# Search over thickness of a film with (010) faces for a chosen density of states near the Fermi level in MoP2 (Cmc2_1)

The density of states near the Fermi level of MoP2 (Cmc2_1) is to be brought to 0.62 states/eV per atom, within 0.02 states/eV per atom, by adjusting the thickness of a film with (010) faces. Each setting is calculated with PBEsol using VASP. Calculations are available only at the following settings: 5.6, 11.2, 16.7 and 22.3 Å.

The first run, at 16.7 Å, gives 0.24 states/eV per atom.

Too low so far. To find out which way to move, a second run is made at 11.2 Å, and it yields 0.26 states/eV per atom.

Continuing in the same direction, the next run is made at 5.6 Å, and gives 0.61 states/eV per atom.

As this falls within the tolerance, the search is complete.